Which biaxial strain in the (11-20) plane gives the wanted band gap for K3I2Cl (P-3m1)

The band gap of K3I2Cl (P-3m1) should come to 3.66 eV, within 0.01 eV. I searched for the biaxial strain in the (11-20) plane that does this, using WC in ABINIT 10.8.3. Before these runs, the structures were relaxed with a different method, r2SCAN. Keep in mind that the settings are limited to -2.4, -1.2, 0, +1.2 and +2.4 %.

The starting point was 0 %, which gave 3.79 eV. The value was too high. With one point I didn't know the direction, so I tried -1.2 %. That gave 3.81 eV. That step made it worse. I tried +1.2 % on the opposite side. The result was 3.72 eV. Drawing a straight line through the last two points gives about +2.8 %. The closest I could run was +2.4 %, which gave 3.65 eV. This lies within the tolerance of the target. The search took four runs.

Here are all the runs, in the order I made them.

```
strain (%),band gap (eV)
0,3.79
-1.2,3.81
1.2,3.72
2.4,3.65
```